I need the biaxial strain in the (010) plane at which NiCu2Ag3Sn2 (Pmm2) has a volume per atom of 15.312 Å³, with a tolerance of 0.008 Å³. To find it I ran LDA calculations in CP2K at several settings. My runs are limited to -1.5, -1, -0.5 and 0 %.

My first setting was 0 %, which gives 15.462 Å³. Status: the value is too high. From physics, stretching a crystal usually gives it more volume. I therefore ran −0.5 % next, which returned 15.401 Å³.

A linear estimate from the last two points puts the target near −1.23 %. I ran the closest setting, −1 %, and got 15.350 Å³. A straight line through the last two runs reaches the target at about −1.37 %. The nearest available setting is −1.5 %, which gives 15.311 Å³. That meets the target within tolerance. I ended the search after four runs.